The goal is to find the biaxial strain in the (100) plane that brings the mean nearest-neighbour distance of AlGaIn2O6 (Cm) to 1.8738 Å, with a tolerance of 0.0010 Å. Each run is a PBEsol calculation in VASP 6.6.1. The settings you can choose from are -4.5, -3, -1.5 and 0 %, and nothing in between can be run.

At −4.5 %, the first calculation gives 1.8501 Å. So far the value is too low. Since stretching a crystal usually moves its atoms apart, the next run uses −3 %, which gives 1.8564 Å. The linear estimate from the last two runs is about +1.1 %. Of the available settings, 0 % is nearest. It gives 1.8734 Å. We are within the tolerance now, so the search stops here after three runs.